### Search among crystals that contain vanadium by degree of spin polarisation near the Fermi level

Sought is the one among 10 crystals that contain vanadium whose degree of spin polarisation near the Fermi level equals 101.4 % within 2.0 %. Each candidate is calculated in turn with PBE+U using GPAW. The crystal structures were relaxed with PBEsol before these calculations.

For each candidate, the table gives the known mean atomic mass.

```json
[
  {"candidate": "VCuTeO", "structure": "P4/nmm", "mean atomic mass (u)": 65},
  {"candidate": "VPb2SbO6", "structure": "Amm2", "mean atomic mass (u)": 68},
  {"candidate": "CaVPbO4", "structure": "I4mm", "mean atomic mass (u)": 52},
  {"candidate": "V2InAgO6", "structure": "P4/mmm", "mean atomic mass (u)": 42},
  {"candidate": "VO2", "structure": "rutile", "mean atomic mass (u)": 28},
  {"candidate": "VCuTeSe", "structure": "Pmm2", "mean atomic mass (u)": 80},
  {"candidate": "Rb2KVF6", "structure": "Fm-3m", "mean atomic mass (u)": 37},
  {"candidate": "La2VCoSe6", "structure": "P4/mmm", "mean atomic mass (u)": 86},
  {"candidate": "NbVO4", "structure": "Cmmm", "mean atomic mass (u)": 35},
  {"candidate": "TaVSe5", "structure": "I4mm", "mean atomic mass (u)": 90}
]
```

Guiding the choice is a trend seen in earlier results for crystals that contain vanadium: a higher mean atomic mass mostly goes with a lower degree of spin polarisation near the Fermi level.

A first calculation, for VCuTeSe, yields a degree of spin polarisation near the Fermi level of 97.3 %.

For VPb2SbO6, chosen for its lower mean atomic mass of 68 u after a result that was too low, the calculation gives 69.0 %.

With VPb2SbO6, the result moved away from the target, so factors other than the mean atomic mass play a part. The search goes on. With the value below the target, NbVO4 is tried next for its lower mean atomic mass of 35 u. The result is 75.1 %.

This is too low, so a crystal with a lower mean atomic mass comes next: VO2, whose mean atomic mass is 28 u. It gives 100.0 %.

With this crystal found, the search is complete after four runs.